The target is a band gap of 4.0 eV for CS2 (rutile), with a tolerance of 0.1 eV. The setting varied is the pressure. Each run uses HSE06+D3 in VASP 6.6.1. Calculations are available only at 0, 2, 4 and 6 GPa.

Run 1 is at 4 GPa and gives 2.9 eV.

This is below the target. A second point is needed to see the trend. At 0 GPa the value is 4.1 eV.

The result matches the target of 4.0 eV within the tolerance. No further run is needed.